I looked for the share of Nb replaced by Ti that brings the density of ZrNbN2 (P4/mmm) to 6.79 g/cm³, within 0.07 g/cm³, using r2SCAN in the unnamed code and trying one setting after another. The settings open to us are 0, 33.3, 66.7 and 100 %, and no other values can be run.

The first setting was 33.3 %, with a result of 7.29 g/cm³. The value was too high. A single run says nothing about the direction, so the second run went to 100 %, where the result was 6.35 g/cm³.

On a straight line through the previous two points the target falls at about 69 %. Taking the nearest setting, 66.7 %, gave 6.83 g/cm³. This run, at 66.7 %, gave 6.83 g/cm³, which is close enough to 6.79 g/cm³, and so three runs were enough.